**Share of Pb replaced by Si as a means of setting the lattice parameter c of YAgPb (P-62m)**

This study identifies, by calculation, the share of Pb replaced by Si required for the lattice parameter c of YAgPb (P-62m) to equal 4.203 Å within 0.020 Å. All runs use PBE as implemented in VASP. No settings other than 0, 33.3, 66.7 and 100 % were included in the calculations.

The first calculation, at 0 %, gives 4.567 Å. The starting setting lay at the end of the available range and produced a value that was too high. Only settings on one side are thus admissible, and 66.7 %, tested next, gives 4.293 Å.

A linear estimate based on the last two runs places the target near 89 %. The closest setting available is 100 %, which yields 4.200 Å. The target is reproduced within the tolerance, and the search terminates at this point.

The table below collects every run reported here, in the sequence in which it was performed.

```
share replaced (%)  c (Å)
0                   4.567
66.7                4.293
100                 4.200
```